This section looks for the pressure at which the density of Sn6As3P (R-3m) comes to 5.473 g/cm³ (to within 0.010 g/cm³). The calculations use PBEsol in the unnamed plane-wave code. A run may be requested at 0, 0.5, 1 and 2 GPa, but not at any other setting.

A first calculation at 0.5 GPa yields 5.533 g/cm³.

So far the result is too high. Given that pressure raises the density, the setting on the side indicated is 0 GPa, and it yields 5.477 g/cm³.

That is close enough to the target to count, and the search ends here.